This section describes a search: at which share of Ba replaced by Li does the density of Ba (bcc) come to 3.634 g/cm³, within 0.100 g/cm³? The calculations were done with PET-OMAD-S, using UPET 0.3.1. Keep in mind that calculations can be run only at 0, 25, 50, 75 and 100 %, so the answer has to be one of these settings.

We start at 50 % and obtain 2.954 g/cm³.

Since the result is too low and the direction is not yet known, a second run follows at 100 %, giving 0.570 g/cm³.

A linear estimate from the last two runs puts the target near 36 %. We run at 25 %, the closest setting available, and get 3.653 g/cm³.

Since this is within the tolerance, we stop here.